# How to find the pressure that gives BaSe (rock salt) a wanted minimum direct gap

Using PBEsol in GPAW 26.7.0, we calculate the minimum direct gap of BaSe (rock salt) at several settings of the pressure, looking for the one that gives 1.77 eV within 0.02 eV. Runs are available at 0, 2, 4 and 8 GPa and at no other settings.

To begin, we try 0 GPa. The result is 2.00 eV. The value from the first run, made at the end of the range, is too high. The remaining settings all lie on one side, so 2 GPa comes next. It yields 1.88 eV. Drawing a straight line through the last two results, we expect the target near 3.8 GPa. We run at 4 GPa, the closest setting we can use, and get 1.78 eV. We are now close enough to the target of 1.77 eV, and the search is complete after three runs.

It helps to collect all the runs in one place, so the table below gives them in the order they were made.

| pressure (GPa) | minimum direct gap (eV) |
|---|---|
| 0 | 2.00 |
| 2 | 1.88 |
| 4 | 1.78 |